I wanted to find the share of Te replaced by Sb at which HgTe (zinc blende) had a lattice parameter a of 6.656 Å, to within 0.001 Å, and ran PBE calculations in VASP 6.6.1 to find it. Runs were possible at 0, 6.25, 12.5 and 25 % and at no other settings.

I started at 25 %, which gave 6.628 Å. The result from the first run, made at an end setting, was too low. Because no setting existed past that end, the search could only continue in one direction, and 6.25 % gave 6.646 Å. Still not far enough, though the direction was right, so I continued to 0 %. That gave 6.656 Å. The result was within the tolerance, which ended the search after three runs.